### Pressure as a means of setting the band gap of SnPbO3 (cubic perovskite)

Calculations with PBEsol in GPAW are used to locate the pressure at which the band gap of SnPbO3 (cubic perovskite) reaches 1.698 eV to within 0.030 eV. Runs are limited to 0, 2.5, 5 and 7.5 GPa, and no intermediate settings are available.

Starting at 0 GPa, we obtain 1.491 eV. At the extreme setting used first, the value was too low. Settings on one side are therefore the only ones left, and 5 GPa was tried next. It gave 1.862 eV. A linear estimate from the last two results places the target near 2.8 GPa. We therefore run at 2.5 GPa, the closest available setting, and obtain 1.681 eV. This value, 1.681 eV at 2.5 GPa, meets the target of 1.698 eV, so three runs were sufficient.